On the biaxial strain in the (11-20) plane required for a given density of NbN (NiAs type)

Which biaxial strain in the (11-20) plane brings the density of NbN (NiAs type) to 8.45 g/cm³, within 0.01 g/cm³? Calculations with PBEsol in the unnamed code can answer this. Calculations can only be run at the following settings: -0.5, 0, +0.5 and +1 %.

At 0 %, the calculation gives 8.50 g/cm³.
At this point the result is too high. It is known that stretching a crystal usually lowers its density, so the search moves to +0.5 %. This gives 8.45 g/cm³.
This meets the target within the tolerance. The search is complete after two runs.